We searched 15 crystals that contain germanium for one with an elastic constant C12 of 66 GPa, within 4 GPa, computing the elastic constant C12 of each candidate in turn with SevenNet-0 in SevenNet 0.13.0.

Earlier calculations provide the volume per atom for the candidates, as summarised in the table.

```
candidate     structure  volume per atom (Å³)
ZnGeN2              R3m                 11.95
Hf2GeN4             R3m                 12.37
Ge3Te2Se         I4/mmm                 25.86
LaTaSiGeO8        I-4m2                 12.60
InGe        zinc blende                 30.26
InAg2Ge          P4/mmm                 19.89
Zr4AlGeC2         P-6m2                 17.26
Li2CdGe         Heusler                 16.79
SiGe               P3m1                 21.87
ZnGeTe2            R-3m                 25.61
GeO2           P4_2/mnm                  9.75
Al2GeSnO6            R3                 10.49
Zn3GeO4            P3m1                 13.31
Cd4SiGeO8           I-4                 14.75
TaGe          rock salt                 17.37
```

Since crystals that contain germanium with a larger volume per atom have mostly shown a lower elastic constant C12 in earlier results, the candidates are chosen with this in mind.

1. The search began with Hf2GeN4, with a result of 158 GPa.
2. Since the result is too high, we chose Ge3Te2Se, whose volume per atom is larger at 25.86 Å³, and obtained 64 GPa.

With this the target of 66 GPa is met within the tolerance, and this crystal is the answer.